## Finding the strain along [111] under uniaxial stress that gives GaP (zinc blende) the uniaxial stress I want

Which strain along [111] under uniaxial stress brings the uniaxial stress of GaP (zinc blende) to 3.1 GPa, within 0.3 GPa, can be answered with PBE calculations in VASP 6.6.1, and that is what was done here. The calculations can only be done at -2, -1, +1 and +2 %, not at values in between.

The search begins at +1 %, which gives 1.5 GPa.
The value so far is too low, and since more stretching needs more tensile stress, the next setting to try is +2 %, which gives 2.9 GPa.
That meets the target within the tolerance, so we can stop here.